Using PBE in CP2K, I search for the thickness of a film with (110) faces at which the minimum direct gap of InAs (zinc blende) equals 0.85 eV, within 0.02 eV. I can only run the calculation at the following settings: 6.5, 8.7, 10.9 and 13.1 Å.

My first run is at 13.1 Å. The result is 0.49 eV.

My first run used a setting at the end of the range, and its value came out too low. Only settings on one side remain, so I try 10.9 Å next, which gives 0.57 eV.

The change was in the right direction, though not large enough. A run further on, at 8.7 Å, yields 0.79 eV.

The direction was right and the step too small. At 6.5 Å, further on, the value is 0.84 eV.

With 0.84 eV at 6.5 Å, the target of 0.85 eV is met after four runs.

For reference, here are all the runs from this section, in the order I carried them out.

```
thickness (Å)  minimum direct gap (eV)
13.1                              0.49
10.9                              0.57
8.7                               0.79
6.5                               0.84
```